Calculations with PBE, carried out in VASP, are used to find the strain along [100] under uniaxial stress at which PbTiO3 (P4mm) has a transverse strain of -1.6 %, to within 0.2 %. At settings other than -3, -1.5, +1.5 and +3 %, no runs could be done.

Starting at -1.5 %, one obtains 0.8 %. The current result is too high, and a crystal that is stretched in one direction usually shrinks across it. This fixes the side on which the next setting is chosen. At +3 % the calculation gives -1.5 %. This lies within the tolerance, and the search ends after two runs.